### Which of the crystals of four elements has the longitudinal speed of sound we want

Goal: find, among 10 crystals of four elements, a crystal with a longitudinal speed of sound of 7.052 km/s, within 0.100 km/s. We run MACE-MPA-0 in MACE 0.3.16 on one candidate at a time.

For each candidate, the mean nearest-neighbour distance is already known from earlier calculations, as shown in the table.

| candidate | mean nearest-neighbour distance (Å) |
|---|---|
| Ba2CdHgO4 (Pmn2_1) | 2.374 |
| GdY3Ni4Sb4 (P-43m) | 2.762 |
| Ta4Co2WMo (P4/nmm) | 2.724 |
| AlInSbN (P3m1) | 2.174 |
| SiGeSn2O8 (Pmmn) | 1.878 |
| Zr3TiN4O2 (Amm2) | 1.986 |
| Ni4CuAgTe8 (F-43m) | 2.596 |
| NiCu3Ag2Sn2 (Pm) | 2.693 |
| HfTaNbC3 (P3m1) | 2.252 |
| Ta4Fe4BiSb3 (P-43m) | 2.557 |

For crystals of four elements, a larger mean nearest-neighbour distance has mostly gone with a lower longitudinal speed of sound in earlier results, so that's a useful guide here.

First up is NiCu3Ag2Sn2: 3.696 km/s. Since the result is below the target, we pick SiGeSn2O8 with its smaller mean nearest-neighbour distance of 1.878 Å. That gives 7.339 km/s. The linear estimate from the last two results says mean nearest-neighbour distance should be about 1.942 Å. We take Zr3TiN4O2, with 1.986 Å, the closest left, and get 6.387 km/s. If you put the results so far next to the rule that guided the search, the window for mean nearest-neighbour distance is 1.878 Å to 1.986 Å. That's where the crystal we're after should be. The trouble is that none of the remaining candidates lands there. Our nearest result is for SiGeSn2O8: 7.339 km/s.